For Al2SbAs (P3m1), the biaxial strain in the (0001) plane is sought at which the maximum zone-centre phonon frequency without LO shift equals 354.0 cm⁻¹ within a tolerance of 0.7 cm⁻¹. The calculations are done with PBEsol in GPAW. The settings for which runs can be made are limited to -3, -2, -1 and 0 %. Values between or beyond these cannot be calculated.

Starting at -3 %, the calculation gives 369.2 cm⁻¹. The first run, at the extreme setting, gave a value that was too high, which leaves only one direction open. The run at -2 % comes next and yields 363.9 cm⁻¹. A linear estimate from the last two results places the target at about -0.1 %. The closest setting available, 0 %, gives 354.3 cm⁻¹. The result agrees with the target of 354.0 cm⁻¹ within the tolerance, so the search is complete after three runs.